Searching crystals that contain aluminium for a given formation energy

This section searches 13 crystals that contain aluminium for a formation energy of −1.870 eV/atom, with a tolerance of 0.100 eV/atom. We compute the formation energy of one candidate after another with HSE06 in VASP 6.6.1. Each candidate comes with a known mean atomic mass, listed here.

```json
[
  {"candidate": "Al3Ga2InAs6 (P3m1)", "mean atomic mass (u)": 65.4},
  {"candidate": "Al2TeS2 (I4_1md)", "mean atomic mass (u)": 49.1},
  {"candidate": "AlAgS2 (I-42d)", "mean atomic mass (u)": 49.7},
  {"candidate": "Al3CuAs2S2 (P-4m2)", "mean atomic mass (u)": 44.8},
  {"candidate": "AlGaCu2O4 (P2/m)", "mean atomic mass (u)": 36.0},
  {"candidate": "La2AlInO6 (R-3)", "mean atomic mass (u)": 51.6},
  {"candidate": "BaAl2O4 (P6_322)", "mean atomic mass (u)": 36.5},
  {"candidate": "LiAlCd2Te4 (I-42m)", "mean atomic mass (u)": 96.1},
  {"candidate": "Li2LaAlO4 (C2/m)", "mean atomic mass (u)": 30.5},
  {"candidate": "AlInTe2 (I4/mcm)", "mean atomic mass (u)": 99.3},
  {"candidate": "AlCdSbSe (R3m)", "mean atomic mass (u)": 85.0},
  {"candidate": "AlTlSe2 (I4/mcm)", "mean atomic mass (u)": 97.3},
  {"candidate": "Al2InSi3C3N3 (P31m)", "mean atomic mass (u)": 27.6}
]
```

Earlier results for crystals that contain aluminium show that those with a higher mean atomic mass mostly have a higher formation energy. This guides the choice of candidates. We begin with AlInTe2, which gives −0.479 eV/atom. We are above the target and move to Al3Ga2InAs6, whose mean atomic mass of 65.4 u is lower. This gives −0.515 eV/atom. Since the result exceeds the target, the next candidate has a lower mean atomic mass. We take Li2LaAlO4 (30.5 u) and find −2.580 eV/atom. From a linear estimate through the last two points, the target requires a mean atomic mass near 42.5 u. The nearest remaining candidate is Al3CuAs2S2, at 44.8 u, which gives −0.770 eV/atom. A straight line through the last two results puts the target at a mean atomic mass of about 36.1 u. Among the remaining candidates, AlGaCu2O4 comes nearest (36.0 u), and it gives −1.834 eV/atom. Here the result agrees with the target of −1.870 eV/atom, which identifies this crystal as the one sought.